### Looking among crystals that contain boron for one with a given Young's modulus

Among 11 crystals that contain boron, I looked for one with a Young's modulus of 593.5 GPa (within 20.0 GPa), calculating the candidates one after another with rev-vdW-DF2 in CP2K 2026.2.

Here are the values of volume per atom for the candidates, all from earlier calculations:

| candidate | volume per atom (Å³) |
|---|---|
| BN (zinc blende) | 5.95 |
| ScB2 (P6/mmm) | 9.94 |
| BP (zinc blende) | 11.65 |
| NbB2 (P6/mmm) | 9.24 |
| MoB2 (P6/mmm) | 8.83 |
| BAs (zinc blende) | 13.91 |
| B2Te5 (I4/m) | 27.04 |
| TiB2 (P6/mmm) | 8.50 |
| BP (wurtzite) | 11.76 |
| In2BP3 (I-4m2) | 20.79 |
| TaB2 (P6/mmm) | 9.11 |

Earlier results for crystals that contain boron show that those with a larger volume per atom mostly have a lower Young's modulus, which helps guide the choice of the next candidate. The search begins with NbB2, for which the Young's modulus is 486.4 GPa. As the result lies below the target, the search continues with TiB2, where the volume per atom is smaller at 8.50 Å³, and obtains 581.1 GPa. This crystal fits the requirement, so no further candidates need to be checked.